Among 14 crystals of space group P-4m2, the one with an effective electron mass of 0.08 mₑ, within 0.01 mₑ, is sought. The effective electron mass is calculated for one candidate at a time with PBE in GPAW 26.7.0.

The minimum direct gap of each candidate, known from earlier calculations, is listed in the following table.

| candidate | minimum direct gap (eV) |
|---|---|
| Cd2SeS | 0.71 |
| InAlSb2 | 0.33 |
| YGaN2 | 1.67 |
| GaBP2 | 0.75 |
| MgZn2HgTe4 | 0.71 |
| Si5Ge6Sn | 0.34 |
| GaInP2 | 0.75 |
| Ga2AsP | 0.75 |
| ZrHf3S8 | 0.76 |
| Mg2TeS | 1.77 |
| ScInN2 | 1.85 |
| InBN2 | 0.72 |
| Al2Ga2SbAs3 | 0.56 |
| MgZnO2 | 1.90 |

For crystals of space group P-4m2, a larger minimum direct gap has been found in earlier results to go mostly with a larger effective electron mass, and the selection was guided accordingly.

1. The calculation for Al2Ga2SbAs3, chosen as the first candidate, gives 0.05 mₑ.
2. With the result below the target, Cd2SeS is selected next for its larger minimum direct gap of 0.71 eV. This yields 0.08 mₑ.

This crystal is thus the one sought, and no further candidates were calculated. In total, two runs were made.